Runs with rVV10 in the unnamed code are used to find the strain along [1-100] under uniaxial stress at which WTe2 (P6_3/mmc) has a volume per atom of 26.64 Å³, to within 0.02 Å³. Calculations are available only at the following settings: -0.75, 0, +0.75 and +1.5 %.

The first run, at +1.5 %, gives 26.86 Å³. As the result to date is too high, and because stretching a crystal usually gives it more volume, the search moves to 0 %. This gives 26.63 Å³. This is within the tolerance, and the search ends after two runs. Interpolated between the runs, the setting for exactly 26.64 Å³ is about +0.065 %.